This experiment determines, with PET-OMat-S in UPET, the pressure at which CdS (wurtzite) has a lattice thermal conductivity at 300 K within 0.4 W/(m K) of 6.2 W/(m K). Only the settings 0, 2, 4 and 6 GPa are available for the calculations.

Run 1, at 2 GPa, gives 13.1 W/(m K).

This is too high. As the direction is not yet known, a second run is made at 6 GPa, giving 6.4 W/(m K). This meets the target of 6.2 W/(m K) within the tolerance, and the search stops here.